Which of these 10 crystals of the NiAs type reaches a lattice parameter a of 2.751 Å, within 0.040 Å? Candidates are calculated singly with PET-OMat-S in UPET 0.3.1. Known beforehand is the mean atomic mass of every candidate:

| candidate | mean atomic mass (u) |
|---|---|
| InBi | 162 |
| NiS | 45 |
| PbTe | 167 |
| MnTe | 91 |
| MnBi | 132 |
| PtTe | 161 |
| NiTe | 93 |
| HfSe | 129 |
| PdS | 69 |
| FeN | 35 |

Earlier results for crystals of the NiAs type show that a higher mean atomic mass mostly goes with a larger lattice parameter a. This guides the choice. We start with PtTe: 4.264 Å. To bring the value down, we choose a lower mean atomic mass. NiS has 45 u and gives 3.447 Å. The result is above the target, so we move to a lower mean atomic mass and take FeN, at 35 u. Result: 2.767 Å. Its value matches 2.751 Å within the tolerance, so this is the crystal looked for.